An electron affinity of 2.350 eV, to within 0.100 eV, is sought among 11 films that contain sulfur. One candidate at a time is calculated with HSE06 in VASP. The geometries used here had been relaxed with PBEsol. Earlier calculations have given the band gap for every candidate. These values are collected below.

```
candidate          crystal structure                    film  band gap (eV)
ScInSeS(11-20)                     –  7 Å, Se at the surface           1.75
InS(001)                        Pnnm                   7.9 Å           2.03
Ag2GeS3(010)                  Cmc2_1                  10.4 Å           2.05
Cd3TeSeS(11-20)                 P3m1                   8.7 Å           2.28
ZnBe3Se2S2(11-20)                R3m                   3.6 Å           4.75
Mg2SeS(010)                     Pmmn                  10.6 Å           2.97
NaS(11-20)                  P6_3/mmc                   6.7 Å           2.44
CdPbS2(100)                   Pmn2_1                   3.9 Å           2.15
Zn2TeS(11-20)                   P3m1                   4.0 Å           3.91
Al2S3(0001)                     R-3c                  10.9 Å           2.20
CdS(110)                   rock salt                   9.5 Å           0.41
```

In earlier results for films that contain sulfur, the band gap and the electron affinity mostly change in opposite directions: a larger band gap is accompanied by a smaller electron affinity. The choice of candidates follows this trend. The first crystal calculated is CdPbS2(100), with an electron affinity of 3.432 eV. Since the result is too high, a larger band gap is required. The candidate Mg2SeS(010) (2.97 eV) gives 2.683 eV. As the value lies above the target, Zn2TeS(11-20) is selected, having a larger band gap of 3.91 eV. It gives 2.548 eV. The value exceeds the target. Next, ZnBe3Se2S2(11-20) is chosen for its larger band gap (4.75 eV), and 2.334 eV is obtained. For ZnBe3Se2S2(11-20), 2.334 eV is found, which satisfies the target. In all, four runs were required.